### Number of layers and the electron affinity of SiH (P-3m1)

The number of layers is sought at which the electron affinity of SiH (P-3m1) comes to 3.35 eV, to within 0.01 eV. Runs use LDA with Quantum ESPRESSO. Before these calculations, all structures had been relaxed with r2SCAN+D3(BJ). The entries for this crystal cover 1, 2, 3 and 5 layers and no other settings.

First run: 2 layers, giving 3.25 eV.
Below target, direction unknown: a run at 3 layers gives 3.29 eV.
Right direction, not far enough: the next run is at 5 layers, giving 3.34 eV.
This meets the target: at 5 layers the result is 3.34 eV, after three runs.